To find at which pressure the c-axis phonon-limited resistivity at 300 K of Ru (hcp) comes to 4.34 μΩ cm, within 0.04 μΩ cm, we ran calculations with PBEsol in the unnamed code. Calculations can be run only at the following settings: 0, 4, 8, 12 and 16 GPa.

Starting at 0 GPa, the calculation gives 5.15 μΩ cm. The starting setting sat at the edge of what is available, and the value it produced is too high. That leaves only settings on one side. Running 4 GPa next gives 4.88 μΩ cm. Drawing a straight line through the last two results gives about 12.0 GPa for the target. The closest setting that can be run is 12 GPa. It gives 4.42 μΩ cm. The value approached the target without reaching it, so the next run moves on to 16 GPa. It gives 4.22 μΩ cm. Between 12 GPa and 16 GPa, two adjacent settings, the result passes through 4.34 μΩ cm, yet neither setting lands within the tolerance. The closest result is 4.42 μΩ cm, from 12 GPa. A linear estimate places 4.34 μΩ cm at roughly 13.6 GPa.